Setting the mean nearest-neighbour distance of KLaSn2O6 (P4/mmm) through the biaxial strain in the (001) plane

The goal is a mean nearest-neighbour distance of 2.223 Å for KLaSn2O6 (P4/mmm), within 0.001 Å. We look for the biaxial strain in the (001) plane that gives it. The runs use PBE in VASP 6.6.1. There are runs at 0, +0.5, +1 and +1.5 %. Those are the only settings we can use.

The search begins at 0 %, which gives 2.211 Å. The value came out too low. What we know is that stretching a crystal usually moves its atoms apart. So +1 % is the sensible next step. It gives 2.219 Å. The last two runs define a straight line. That line reaches the target around +1.50 %. So we go to +1.5 %, which gives 2.223 Å. This is close enough to 2.223 Å. We are done, after three runs.